Among 11 crystals of space group Im-3m, we seek one whose longitudinal speed of sound is 4.40 km/s, within 0.10 km/s. Calculations with PBEsol in VASP check the candidates one at a time.

For each candidate, the table shows its known mean atomic mass.

| candidate | mean atomic mass (u) |
|---|---|
| Cs3RbCl4 | 78 |
| YSc3Ag4 | 82 |
| LiSc3Pd4 | 71 |
| Mg4AuRh3 | 75 |
| Y4Cd3Hg | 112 |
| RuOs3Si4 | 98 |
| K4Br3Cl | 54 |
| CsK3Au4 | 130 |
| Cs3RbBr4 | 100 |
| Cs3RbI4 | 124 |
| Cs4I3Cl | 118 |

Earlier results give a useful hint, at least for crystals of space group Im-3m. The mean atomic masses and longitudinal speeds of sound mostly move in opposite directions. So a candidate with a higher mean atomic mass likely has a lower longitudinal speed of sound.

The search begins with Cs3RbI4. The calculation gives 2.27 km/s. The result is below the target. We turn to a crystal with a lower mean atomic mass: YSc3Ag4, at 82 u. Its result is 4.39 km/s. So the search has found its crystal. It took two runs.